We looked for the thickness of a film with (110) faces that brings the surface energy of InAs (zinc blende) to 0.584 J/m², with a tolerance of 0.002 J/m², using PBEsol in SIESTA. Our choice was restricted to the settings we could actually run, which were 4.3, 8.6, 12.9 and 17.2 Å.

The run at 4.3 Å comes out at 0.487 J/m². The value from the first run, at the extreme setting, was too low. With only one direction left to go, we moved on to 12.9 Å. This run gave 0.585 J/m². This is close enough to 0.584 J/m², and we are done after two runs.